Using VASP with r2SCAN, we calculate the effective hole mass of one candidate at a time until one of the 13 crystals that contain germanium comes within 0.06 mₑ of 1.54 mₑ. The table below lists the band gap of each candidate, taken from earlier calculations.

| candidate | structure | band gap (eV) |
|---|---|---|
| Hf2SiGeO8 | I-4m2 | 5.62 |
| TlGeI3 | R3m | 1.09 |
| ZrGe2O6 | Immm | 1.26 |
| Ge4SnTe5 | Cm | 0.50 |
| In2CdGeP4 | I-42m | 1.13 |
| GeTe2 | P4_12_12 | 0.62 |
| Si14GeSn | P-4m2 | 0.50 |
| CaGaGeH | P3m1 | 0.72 |
| Be2SiGeAs2P2 | P1 | 0.94 |
| Ge2O3 | P2_1/c | 2.21 |
| CaMgGe | half-Heusler | 0.94 |
| Sr2SiGeO6 | P4/mmm | 1.88 |
| HfGe3O8 | Cmmm | 2.64 |

Among crystals that contain germanium, a larger band gap has mostly gone with a larger effective hole mass in earlier results. This tells us where to look first.

The first candidate is TlGeI3, and its effective hole mass comes out as 0.19 mₑ. The result is below the target, so the next candidate should have a larger band gap. We take HfGe3O8, whose band gap is 2.64 eV, and get 1.59 mₑ. That is within the tolerance, so this crystal is the one we wanted.